Screening of crystals that contain barium for a target band gap

Among 10 crystals that contain barium, one with a band gap of 2.829 eV, within 0.100 eV, is to be found. Candidates are calculated one at a time with LDA in GPAW 26.7.0. Structures were relaxed beforehand with r2SCAN, not with the method used here.

Known in advance for all candidates is the mean atomic mass, given in the following table.

```
candidate   structure  mean atomic mass (u)
Ba2ZnWS6        Fm-3m                    72
Ba2CuTeSe6       I4/m                    94
Ba2ZnWSe6       Fm-3m                   100
BaTiO3           Amm2                    47
BaMg2As2        P-3m1                    67
BaCaPd4Sb4     I4/mmm                   109
Ba2ZnWO6        Fm-3m                    62
Ba2YNbO6        Fm-3m                    55
Ba2YInSe5      Cmc2_1                    97
BaSrO2          P-6m2                    64
```

Among crystals that contain barium, a higher mean atomic mass has mostly gone with a smaller band gap in earlier results. The choice is guided by this.

For Ba2ZnWSe6, taken first, the band gap is 0.000 eV. Since the last value falls short of the target, a candidate with a lower mean atomic mass is chosen. Ba2YNbO6 (55 u) gives 2.792 eV. This crystal is the one sought, and the search ends.